For Hf3Ni2Si3 (Cmcm), the biaxial strain in the (010) plane giving a volume per atom of 14.967 Å³, to within 0.020 Å³, was sought through a series of calculations with PBEsol in VASP. Only the settings -0.8, 0, +0.8 and +1.6 % were open to calculation.

At 0 %, the starting point, the result was 14.854 Å³.

It was known that stretching a crystal usually gives it more volume. As the value was too low, +1.6 % was chosen next, and it gave 15.110 Å³.

A straight line through the last two runs reached the target at about +0.71 %. The nearest available setting, +0.8 %, gave 14.977 Å³.

This was within the tolerance, and the search ended.

The runs described above are listed below in the order in which they were made.

| strain (%) | volume per atom (Å³) |
|---|---|
| 0 | 14.854 |
| 1.6 | 15.110 |
| 0.8 | 14.977 |